# Finding the strain along [001] under uniaxial stress that gives Ba3SrZr2Nb2O12 (I4mm) a target volume per atom

For Ba3SrZr2Nb2O12 (I4mm), the strain along [001] under uniaxial stress giving a volume per atom of 14.043 Å³ within 0.006 Å³ is sought through PET-OMAD-S calculations in UPET. Runs are available at -0.5, 0, +0.5 and +1 % and at no intermediate values.

We start at 0 % and obtain 13.961 Å³.
Physical reasoning sets the next step: stretching a crystal usually gives it more volume. As the value is too low, the search continues at +1 % and obtains 14.043 Å³.
Since this matches the target of 14.043 Å³ within the tolerance, no further runs are needed.